A chosen formation energy sought among crystals that contain scandium

The question was which of 12 crystals that contain scandium has a formation energy of −1.8687 eV/atom, within 0.0900 eV/atom. The formation energy was calculated with LDA in SIESTA, for one candidate at a time. The table below gives the mean nearest-neighbour distance for each candidate, as obtained in earlier calculations.

```
candidate   structure  mean nearest-neighbour distance (Å)
YSc2InN4           P1                                2.235
Sc2CuAg          P4mm                                2.732
YScIn2N4         Pmm2                                2.279
ScAl5N6           R32                                1.911
Sc3Zn2InO8       R-3m                                2.024
ScZnAlSnN4         Pm                                1.970
ScPd5I2        I4/mmm                                2.718
MgScS2I         I-4m2                                2.525
CuScO2            R3m                                1.961
Sc2GaInSe6      P-6m2                                2.608
Sc2PbB2O7         R32                                1.595
ScN          P6_3/mmc                                2.118
```

In the search, use was made of earlier results for crystals that contain scandium, which show that a higher formation energy is mostly found together with a larger mean nearest-neighbour distance.

The first calculation was done for MgScS2I and gave a formation energy of −1.6683 eV/atom. To bring the result down, YScIn2N4 was taken next, as its mean nearest-neighbour distance of 2.279 Å is smaller. It gave −1.2968 eV/atom. Against the rule of thumb, YScIn2N4 took the result further from the target. Evidently the mean nearest-neighbour distance is not the only thing that matters, and the search went on. To bring the result down, Sc3Zn2InO8 was taken next, as its mean nearest-neighbour distance of 2.024 Å is smaller. It gave −2.9771 eV/atom. From a straight line through the last two results, a mean nearest-neighbour distance of about 2.192 Å would be needed. YSc2InN4, with 2.235 Å, is the closest of those left and gave −1.8657 eV/atom. The target is met by YSc2InN4, which gave −1.8657 eV/atom. The search took four runs.